### Finding the pressure at which K2ReCl2F4 (P4/mmm) reaches a target volume per atom

The question is at which pressure the volume per atom of K2ReCl2F4 (P4/mmm) reaches 17.4 Å³, within 0.2 Å³. This can be answered with calculations using PBE in SIESTA. The set of settings is fixed at 0, 3, 4.5 and 6 GPa, and runs outside that set are not possible.

The first run, at 0 GPa, gives 21.6 Å³. The value so far is too high. Since pressure lowers the volume per atom, the next setting to try is 3 GPa, which gives 18.9 Å³. A straight line through the last two runs reaches the target at about 4.7 GPa. The nearest available setting is 4.5 GPa, which gives 18.1 Å³. The linear estimate from the last two runs is about 5.8 GPa. The nearest setting I can use is 6 GPa, and it gives 17.4 Å³. That counts as a match for the target, and the search is finished after four runs.

For reference, the table below lists every run from above in the order they were run.

| pressure (GPa) | volume per atom (Å³) |
|---|---|
| 0 | 21.6 |
| 3 | 18.9 |
| 4.5 | 18.1 |
| 6 | 17.4 |